# Picking a crystal by its maximum zone-centre phonon frequency without LO shift from crystals of space group I4mm

Which of 16 crystals of space group I4mm has a maximum zone-centre phonon frequency without LO shift of 987 cm⁻¹, within 30 cm⁻¹? The maximum zone-centre phonon frequency without LO shift is calculated with PET-OMat-S in UPET, one candidate at a time. The mean nearest-neighbour distance of each candidate is known from earlier calculations:

```
candidate     mean nearest-neighbour distance (Å)
ZrHf2CN2                                    2.280
Cu2AgAuSn2                                  2.724
CoNiRu                                      2.510
ZrTiNbN3                                    2.155
ZrWO5                                       1.900
BaGa3Cu                                     2.741
NbMoO5                                      1.901
CdRhGe3                                     2.626
Nb2V2Si4As3P                                2.558
Al3IrW                                      2.640
InCuSn                                      2.870
FeNi3Pt                                     2.521
Fe2CoNi2                                    2.467
Ti2NbC2N                                    2.127
NbWMoSi6                                    2.630
W3MoO12                                     1.869
```

Guide for the choice: in earlier results for crystals of space group I4mm, the maximum zone-centre phonon frequency without LO shift was mostly lower where the mean nearest-neighbour distance was larger. We start with Fe2CoNi2 and obtain 245 cm⁻¹. The value falls short of the target, so the next candidate has a smaller mean nearest-neighbour distance. ZrWO5, at 1.900 Å, gives 977 cm⁻¹. This is the crystal that was looked for. Total: two runs.